Search over strain along [11-20] under uniaxial stress for the target volume per atom of Li2TaNbO6 (R-3)

This search looks for the strain along [11-20] under uniaxial stress at which the volume per atom of Li2TaNbO6 (R-3) comes to 10.966 Å³, within 0.006 Å³, using MACE-MPA-0 in MACE. Our setup supports runs at -1, -0.5, 0, +0.5 and +1 % only.

At +0.5 %, the first calculation yields 11.055 Å³. Because stretching a crystal usually gives it more volume, a result that is too high points to 0 % as the next setting. That run gives 11.025 Å³.

A straight line through the last two runs reaches the target at about −0.98 %. The nearest available setting is −1 %, which gives 10.965 Å³. With 10.965 Å³ at −1 %, the result falls within tolerance, and the search stops after three runs.